**Adjusting the strain along [111] under uniaxial stress until MgO (rock salt) has the required mean nearest-neighbour distance**

The question is which strain along [111] under uniaxial stress gives MgO (rock salt) a mean nearest-neighbour distance of 2.113 Å, to within 0.001 Å. I answered it with PBEsol calculations in VASP 6.6.1. Runs are only available at 0, +0.75, +1.5 and +2.25 %.

Starting at +0.75 %: 2.109 Å.

The value is too low, and since stretching a crystal usually moves its atoms apart, the next run uses +1.5 %. It gives 2.113 Å. That meets the target of 2.113 Å within the tolerance, so no further runs are needed.